Finding the biaxial strain in the (010) plane that gives Y2Zn4CoPb4 (Pmm2) a chosen density

At what biaxial strain in the (010) plane does the density of Y2Zn4CoPb4 (Pmm2) reach 9.00 g/cm³, to within 0.02 g/cm³? We answer this with calculations using PBE in VASP. We can carry out runs at -1, 0, +1 and +2 % and at no other settings.

The first run, at 0 %, gives 8.94 g/cm³. So far the value is too low. Physics gives a clear hint here: stretching a crystal usually lowers its density. Following that hint, we move to −1 % and obtain 9.04 g/cm³. The search ends without a match. Of the two neighbouring settings −1 % and 0 %, whose results enclose 9.00 g/cm³, −1 % comes closest with 9.04 g/cm³, though still outside the tolerance. If we draw a straight line between the two results, it meets the target at about −0.6 %.